Tuning the volume per atom of SnSiO4 (P2_1) through the strain along [100] under uniaxial stress

For SnSiO4 (P2_1), where does the volume per atom hit 17.285 Å³, to within 0.009 Å³, as we vary the strain along [100] under uniaxial stress? We find out with r2SCAN in VASP. We're limited here, because the only settings available for a run are -2.25, -1.5, -0.75 and 0 %.

We start at 0 %, which gives 17.480 Å³.

The value so far is too high, and since stretching a crystal usually gives it more volume, the next setting to try is -0.75 %, which gives 17.416 Å³.

The linear estimate from the last two runs is about -2.29 %. We take -2.25 %, as close as we can get, which gives 17.291 Å³.

This lands close enough to 17.285 Å³, so we are done after three runs.

The following table lists each of these runs, from the first one to the last.

```json
[
  {"strain (%)": 0, "volume per atom (Å³)": 17.480},
  {"strain (%)": -0.75, "volume per atom (Å³)": 17.416},
  {"strain (%)": -2.25, "volume per atom (Å³)": 17.291}
]
```